Here is how I searched the 9 films that contain nickel for one with a net spin moment per atom of 0.675 μB, to within 0.050 μB. Each net spin moment per atom was calculated separately with vdW-DF-cx in SIESTA. The geometries come from an earlier relaxation with PBE, not from these calculations. The following table gives the density of states near the Fermi level of all the candidates, as found in earlier calculations.

| candidate | crystal structure | film | DOS within 0.2 eV of the Fermi level (states/eV per atom) |
|---|---|---|---|
| CoNiPt(001) | P2/m | 19.2 Å | 1.255 |
| Fe3Ni2(001) | Immm | 20.0 Å | 0.922 |
| FeNi(11-20) | WC type | 8.8 Å | 1.027 |
| Ni2Pd(11-20) | P-3m1 | 5.3 Å | 2.000 |
| NiO(001) | rock salt | 8.4 Å | 0.814 |
| NiPt(11-20) | WC type | 5.4 Å | 1.951 |
| FeNi3(111) | Cu3Au type | 6.1 Å | 0.962 |
| NiPd(001) | Pmmn | 16.2 Å | 1.764 |
| Ni3Pt2(001) | C2/m | 4.2 Å | 1.877 |

For films that contain nickel, earlier results show the density of states near the Fermi level and net spin moment per atom mostly move in opposite directions: where the density of states near the Fermi level is higher, the net spin moment per atom is mostly smaller. That guided the choice.

The first candidate was NiPt(11-20), with a net spin moment per atom of 0.552 μB.

This was too low, which called for a lower density of states near the Fermi level. I chose Ni3Pt2(001) at 1.877 states/eV per atom, and the result was 0.669 μB.

That matches 0.675 μB, so this crystal is the one the search was after.